Finding the share of In replaced by Al that gives Ga3InN4 (Cm) a chosen volume per atom

Wanted is the share of In replaced by Al at which the volume per atom of Ga3InN4 (Cm) comes to 11.52 Å³, give or take 0.06 Å³. The answer comes from calculations with PBEsol in VASP. The available settings are limited to 0, 33.3, 66.7 and 100 %.

At 0 %, the first calculation gives 12.34 Å³.

At the extreme setting of the first run, the value is too high. This leaves settings on one side only. The search moves to 66.7 %. It gives 11.51 Å³.

The result is close enough to the target. No further runs are needed.